## Search for a given volume per atom among crystals that contain arsenic

The question addressed here is which of 9 crystals that contain arsenic has a volume per atom of 14.563 Å³, within 0.200 Å³. The volume per atom is calculated for one candidate at a time with LDA in VASP 6.6.1.

The mean atomic mass of each candidate is already known and is listed in the following table.

```
candidate,structure,mean atomic mass (u)
AlAgPbAs2,Pmmm,98.38
Ga4B2Sb3As3,P3m1,74.21
OsPbAsP,P3m1,125.83
Zn2AsBr,P3m1,71.40
In7AsP6,R3m,76.04
ScAs,rock salt,59.94
AlGa2InAs4,Amm2,72.62
Al3InAs4,P-43m,61.93
CaFe2AsP,I4mm,51.53
```

The choice of candidates rests on earlier findings for crystals that contain arsenic, according to which their mean atomic masses and volumes per atom mostly increase together.

The search begins with AlGa2InAs4, for which the calculation gives 23.494 Å³. This result is too high, so a crystal with a lower mean atomic mass is taken next: ScAs, whose mean atomic mass is 59.94 u. It gives 19.308 Å³. As the result is too high, CaFe2AsP is chosen next, its mean atomic mass of 51.53 u being lower. It produces 14.442 Å³. The value lies within the tolerance of the target, and the crystal sought has been identified after three runs.